# The strain along [100] under uniaxial stress required for a given minimum optical phonon frequency of Ba2TaBiO6 (C2/m)

For Ba2TaBiO6 (C2/m), the strain along [100] under uniaxial stress is sought at which the minimum optical phonon frequency equals 63.6 cm⁻¹, within 0.2 cm⁻¹. Calculations with PBEsol, carried out in VASP, provide the answer. The available settings are restricted to -1, 0, +1 and +2 %, and no intermediate values can be computed.

The search begins at 0 %, where the value obtained is 63.0 cm⁻¹. As the result is too low and its dependence on the setting is not yet known, a second run is carried out at +1 %. The value obtained is 54.9 cm⁻¹.

Since the result departed further from the target, the setting is moved the other way, to −1 %, which yields 63.6 cm⁻¹. The run at −1 %, giving 63.6 cm⁻¹, satisfies the target of 63.6 cm⁻¹. In all, three runs were made.